We want to know the strain along [001] under uniaxial stress for which the minimum direct gap of TiO2 (P4_2/mnm) comes to 3.34 eV within 0.01 eV. Calculations with HSE06, carried out in VASP, will tell us. The structures entering these calculations come from an earlier relaxation with PBE. For this task, the runs have been set up at -2, -1, 0, +1 and +2 % and at no other settings.

Our first run is at 0 %, and it comes out at 3.32 eV.

That is below the target, but one point is not enough to know in which direction to move. A second run at +2 % gives 3.28 eV.

Fitting a straight line through the last two runs, we expect the target at about -1.0 %, so the next run is at -1 %, the nearest possible setting. It gives 3.34 eV.

That is close enough to the target of 3.34 eV, and the search stops after three runs.

The following table gathers the runs just described, keeping the order in which they were done.

```
strain (%)  minimum direct gap (eV)
0                              3.32
2                              3.28
-1                             3.34
```